Which biaxial strain in the (0001) plane yields the wanted strain normal to the plane in SiO2 (P3_221)

At what biaxial strain in the (0001) plane does the strain normal to the plane of SiO2 (P3_221) reach 0.32 %, within 0.03 %? Calculations with PBE in SIESTA answer this. The choice of setting is limited to -1, -0.5, +0.5 and +1 %.

We start at +1 % and get −0.31 %.

The value so far is too low. Since a crystal that is stretched in a plane usually gets thinner across it, the next setting is −0.5 %. It gives 0.17 %.

By a linear estimate, the target lies at about −0.97 %. The closest available setting is −1 %, and it gives 0.31 %.

So −1 % is the answer. It gives 0.31 %, within tolerance.